Goal: find the biaxial strain in the (0001) plane that brings the density of Pd3Sn (P-6m2) to 11.4 g/cm³ within 0.1 g/cm³, using LDA calculations in VASP. I can run the calculation at -1.2, 0, +1.2 and +2.4 % and at no other setting.

A first calculation at +1.2 % yields 11.1 g/cm³. It is known that stretching a crystal usually lowers its density. The value I have is too low, so I stepped to -1.2 % on the appropriate side and obtained 11.4 g/cm³. That is within tolerance, so I stopped there.